The task is to find which of 10 crystals that contain hafnium has a formation energy of -1.91 eV/atom, within 0.10 eV/atom. The formation energy is calculated for one candidate at a time with PBEsol in VASP.

The mean atomic mass of each candidate is already known and is listed below.

```
candidate             mean atomic mass (u)
HfPt6Si6 (P6/mmm)                   116.73
Rb4HfSe4 (P-43m)                     92.92
Sr2HfTiO6 (I4/m)                     49.76
Hf3CN2 (I4/mmm)                      95.92
ZrHfTiN3 (I4mm)                      59.93
HfTi3Si2Ge2 (Fmmm)                   65.44
HfSiGe (C2/c)                        93.07
Sr4ZrHf2TiO12 (P4/m)                 51.93
HfTaNbN3 (Imm2)                      82.39
HfSnS4 (R-3m)                        70.91
```

Among crystals that contain hafnium, a higher mean atomic mass has mostly been found together with a higher formation energy in earlier results. This trend is used to select candidates.

For HfTaNbN3, the first candidate, the calculated formation energy is -1.45 eV/atom.

Too high. Moving to a lower mean atomic mass, the next run is HfSnS4 (mean atomic mass 70.91 u), with a result of -0.71 eV/atom.

The result for HfSnS4 moved away from the target, contrary to the rule of thumb, so the mean atomic mass is not the only factor. The search continues. Since the value is above the target, Sr4ZrHf2TiO12 is chosen next for its lower mean atomic mass of 51.93 u. It yields -3.42 eV/atom.

A straight line through the last two results puts the target at a mean atomic mass of about 62.51 u. Of the remaining candidates, ZrHfTiN3 comes nearest (59.93 u), and it gives -1.93 eV/atom.

With this result the target of -1.91 eV/atom is met. This is the crystal sought.